The question was at which biaxial strain in the (001) plane the volume per atom of Ca3La3Sn2 (Pmmm) reached 29.975 Å³, within 0.090 Å³. I answered it with calculations using PBEsol in VASP 6.6.1. I was limited to runs at -4.5, -3, -1.5 and 0 %, so no intermediate settings were tried.

My first run was at 0 %. It gave 30.608 Å³.

Since stretching a crystal usually gives it more volume and the current value was too high, the next run went to -1.5 %. That run gave 29.988 Å³. That was within the tolerance of the target, so the search stopped there.